This section determines the pressure that gives Ni2AsBr (P-6m2) a mean nearest-neighbour distance of 2.418 Å, within 0.003 Å, from PBEsol calculations in VASP 6.6.1. The available settings are limited to 0, 5, 10 and 15 GPa.

A first run at 15 GPa gives a value of 2.381 Å.

The current value is too low. Since pressure usually brings the atoms closer together, the next run uses 10 GPa and gives 2.398 Å.

From a straight line through the two most recent runs, the target lies at roughly 4.1 GPa. At 5 GPa, the closest available setting, we find 2.418 Å.

The search therefore ends after three runs, since the result falls within the tolerance.

The following table collects every run from this section, in the order of execution.

\begin{tabular}{lr}
\hline
pressure (GPa) & mean nearest-neighbour distance (Å) \\
\hline
15 & 2.381 \\
10 & 2.398 \\
5 & 2.418 \\
\hline
\end{tabular}